We look among 9 crystals of space group Pm-3m for one whose shear modulus is 159 GPa, to within 6 GPa. Each candidate is calculated separately with PBEsol in VASP. From earlier calculations, the mean nearest-neighbour distance of each candidate is already known:

<table>
<tr><th>candidate</th><th>mean nearest-neighbour distance (Å)</th></tr>
<tr><td>Cd3PbF8</td><td>2.37</td></tr>
<tr><td>Ba4SeS3</td><td>3.19</td></tr>
<tr><td>SnPb3F8</td><td>2.53</td></tr>
<tr><td>Ti4BN3</td><td>2.13</td></tr>
<tr><td>K3BrO</td><td>2.80</td></tr>
<tr><td>Ti3CoSi8</td><td>2.32</td></tr>
<tr><td>Na8S3O</td><td>2.62</td></tr>
<tr><td>Ca4SO3</td><td>2.53</td></tr>
<tr><td>Fe3GeC</td><td>2.00</td></tr>
</table>

For crystals of space group Pm-3m, earlier results point one way: a larger mean nearest-neighbour distance mostly comes with a lower shear modulus. The choice of candidate follows this. First candidate: K3BrO. Its shear modulus comes out at 14 GPa. The value falls short. A smaller mean nearest-neighbour distance should help, so Fe3GeC, at 2.00 Å. It gives 155 GPa. That matches the target of 159 GPa, so this crystal is the one, found after two runs.